The question is which of 9 crystals of space group Pbca has a minimum direct gap of 0.61 eV, within 0.10 eV. We calculate the minimum direct gap with r2SCAN in the unnamed plane-wave code, one candidate at a time. So before starting, here is the mean nearest-neighbour distance of each candidate, as found in earlier calculations.

```
candidate,mean nearest-neighbour distance (Å)
CdAs,2.549
SiO2,1.754
CdSb,2.827
ZrO2,2.057
SnO2,2.045
TiO2,1.878
In2O3,2.128
ZnAs,2.447
GeO2,1.869
```

The choice is guided by earlier results for crystals of space group Pbca, in which a larger mean nearest-neighbour distance mostly came with a smaller minimum direct gap.

So we try ZnAs first, and the minimum direct gap is 1.03 eV.

Too high. We go to a larger mean nearest-neighbour distance and take CdAs, whose mean nearest-neighbour distance is 2.549 Å. That gives 0.62 eV.

This is close enough to the target of 0.61 eV, so the search can stop with this crystal.